We look among 11 crystals that contain sulfur for one with an elastic constant C33 of 364 GPa, within 10 GPa. The elastic constant C33 is calculated for one candidate at a time, with PBEsol in the unnamed plane-wave code.

The table lists the volume per atom of each candidate, taken from earlier calculations.

| candidate | structure | volume per atom (Å³) |
|---|---|---|
| Zn5CdSe2S4 | P3m1 | 21.10 |
| ZnCuS2 | P3m1 | 17.98 |
| Sr2Cu2SeSF2 | P4mm | 16.92 |
| Zn2Cd2SeS3 | P3m1 | 22.65 |
| CaWS4 | I4_1/a | 23.32 |
| Mg6Se5S | R3 | 25.51 |
| HfSF2 | P4/mmm | 20.53 |
| Mg8Te3Se4S | R-3m | 21.96 |
| Ga4CdBi4S | R3m | 30.35 |
| TeSO6 | R-3 | 9.59 |
| Sr2MgS3 | P-3m1 | 23.31 |

In earlier results for crystals that contain sulfur, a lower elastic constant C33 mostly comes with a larger volume per atom. Candidates are chosen with this in mind.

First, Mg6Se5S: the elastic constant C33 is 69 GPa. Since this is too low, a crystal with a smaller volume per atom is taken next: TeSO6, with a volume per atom of 9.59 Å³, which gives 357 GPa. The result is close enough to 364 GPa, so this is the crystal looked for.